The goal is a strain normal to the plane of 1.4 % for Ge2Sb2Te5 (P-3m1), with a tolerance of 0.3 %, and the setting we vary is the biaxial strain in the (0001) plane. Each run is a rev-vdW-DF2 calculation in CP2K 2026.2. Runs exist for -3, -1.5, +1.5 and +3 %. Those are the only settings we can pick from.

The first run, at +3 %, gives -3.1 %. The current value is too low. It is known that a crystal that is stretched in a plane usually gets thinner across it. Following that, the next setting is -1.5 %, with a result of 1.6 %. That meets the target of 1.4 % within the tolerance. The search took two runs in total. If we interpolate between the runs, exactly 1.4 % would come at about -1.31 %.